We sought which of 15 crystals that contain silicon has a longitudinal speed of sound of 4.4 km/s, within 0.2 km/s, calculating the longitudinal speed of sound one candidate at a time with PET-OMat-S in UPET 0.3.1.

From earlier calculations, the mean nearest-neighbour distance is available for all candidates. These values are listed below.

```json
[
  {"candidate": "Hf2W3Si10 (C2/m)", "mean nearest-neighbour distance (Å)": 2.62},
  {"candidate": "Ni6Si2C (P-62m)", "mean nearest-neighbour distance (Å)": 2.19},
  {"candidate": "ZrPdRuSi2 (I-4m2)", "mean nearest-neighbour distance (Å)": 2.50},
  {"candidate": "Hf2TiSi6 (C222)", "mean nearest-neighbour distance (Å)": 2.61},
  {"candidate": "SiTeO4 (Cmmm)", "mean nearest-neighbour distance (Å)": 1.88},
  {"candidate": "Si9C (R3m)", "mean nearest-neighbour distance (Å)": 2.22},
  {"candidate": "NiSi (Pnma)", "mean nearest-neighbour distance (Å)": 2.29},
  {"candidate": "ZnAg2SiSe4 (I-4)", "mean nearest-neighbour distance (Å)": 2.43},
  {"candidate": "Si3N4 (P6_3/m)", "mean nearest-neighbour distance (Å)": 1.74},
  {"candidate": "V2NiMoSi2 (R3m)", "mean nearest-neighbour distance (Å)": 2.43},
  {"candidate": "V2CoNiSi2 (R3m)", "mean nearest-neighbour distance (Å)": 2.33},
  {"candidate": "NiRuSiGe (P2_1)", "mean nearest-neighbour distance (Å)": 2.39},
  {"candidate": "Fe4Co2SiGe (Pmn2_1)", "mean nearest-neighbour distance (Å)": 2.43},
  {"candidate": "V3Co3Si2GeSn (Pm)", "mean nearest-neighbour distance (Å)": 2.35},
  {"candidate": "Y2Pd2SiTe (R3m)", "mean nearest-neighbour distance (Å)": 2.73}
]
```

Earlier results for crystals that contain silicon show that those with a larger mean nearest-neighbour distance mostly have a lower longitudinal speed of sound. This guides the choice among the candidates. The search starts with Ni6Si2C, which yields a longitudinal speed of sound of 6.6 km/s. Being too high, this led us to a candidate with a larger mean nearest-neighbour distance, namely ZrPdRuSi2 (2.50 Å), for which the calculation gives 6.2 km/s. As the result is too high, Y2Pd2SiTe was taken next because of its larger mean nearest-neighbour distance, 2.73 Å, and it gives 4.4 km/s. This crystal is therefore the one that was looked for, and the search ends after three runs.